Among 16 crystals that contain zinc, a crystal with a minimum direct gap of 0.28 eV, within 0.07 eV, is sought. Calculations with PBE in GPAW 26.7.0 are carried out for one candidate after another.

For each candidate, the mean nearest-neighbour distance had already been calculated. These values are collected in the table below.

| candidate | structure | mean nearest-neighbour distance (Å) |
|---|---|---|
| ZnSnO2 | I4mm | 2.11 |
| Zn2Cd3HgS6 | P3m1 | 2.46 |
| MgZnTe2 | Cmmm | 2.71 |
| HfZn2PbO6 | R3 | 2.04 |
| Zn2Cd3HgTe6 | P3m1 | 2.77 |
| MgZnTe2 | Pmn2_1 | 2.71 |
| Ba3ZnP2S | P4/mmm | 2.75 |
| MgZn3TeSe2S | Pm | 2.48 |
| CaMgZn2O4 | P-42m | 2.04 |
| MgZn5S6 | P3m1 | 2.36 |
| CdZnS2 | P-4m2 | 2.42 |
| Zn3TeS2 | I-4m2 | 2.43 |
| ZnCd3Se4 | Cm | 2.59 |
| BaZnAsF | P4/nmm | 2.64 |
| Zn2Cd2TeSe3 | Fmm2 | 2.57 |
| Ba2ZnMoO6 | Fm-3m | 2.15 |

In the earlier results for crystals that contain zinc, the minimum direct gap was mostly smaller for crystals whose mean nearest-neighbour distance is larger. This trend guided the order in which candidates were examined. For the first candidate, Zn3TeS2, a value of 1.10 eV is found. The last value lies above the target. Moving to a larger mean nearest-neighbour distance, Ba3ZnP2S (2.75 Å) is calculated, and 0.82 eV is obtained. A crystal with a larger mean nearest-neighbour distance is required, as the last value is too high. Zn2Cd3HgTe6, whose mean nearest-neighbour distance is 2.77 Å, yields 0.30 eV. The target 0.28 eV is thereby met, so this crystal was taken as the one looked for.